# Selecting one of the crystals that contain cadmium by band gap

The aim was to find, among 14 crystals that contain cadmium, one whose band gap is 0.9 eV to within 0.1 eV. I used HSE06@PBE in GPAW and calculated one candidate at a time. Before the calculations, the crystal structures had been relaxed with PBE.

For all candidates, the mean atomic mass was known beforehand. It is listed here.

```
candidate	structure	mean atomic mass (u)
MgZnCd2Te3Se	Pm	97.0
Cs2CdPbCl6	P4/mmm	79.8
Cd4TeSe2S	Amm2	95.9
Cd3HgS4	P3m1	83.3
Zn3CdTe3S	Pm	90.4
Al3InCd2O8	R-3m	39.2
AlIn3Cd2O8	R-3m	51.7
ZrCdB2O6	R-3	32.1
Cd3Se2S	P3m1	87.9
Li2CdSiTe4	I-4	83.1
Zn4CdTe2Se2S	Cm	81.9
Cd2SiSnO6	R3	46.8
Cd3Te2S	I-4m2	104.1
Tl2CdSnTe4	I-42m	143.8
```

I relied on a trend seen in earlier results for crystals that contain cadmium: where the mean atomic mass is higher, the band gap mostly falls. My first calculation was for Li2CdSiTe4. The result is 2.3 eV. That is too high, so I turned next to a crystal with a higher mean atomic mass: Cd3Te2S, whose mean atomic mass is 104.1 u. It gives 1.2 eV. The result lies above the target, so the next candidate was Tl2CdSnTe4, with a higher mean atomic mass of 143.8 u. Its result is 0.9 eV. This is the crystal sought, with a value that matches 0.9 eV within the tolerance.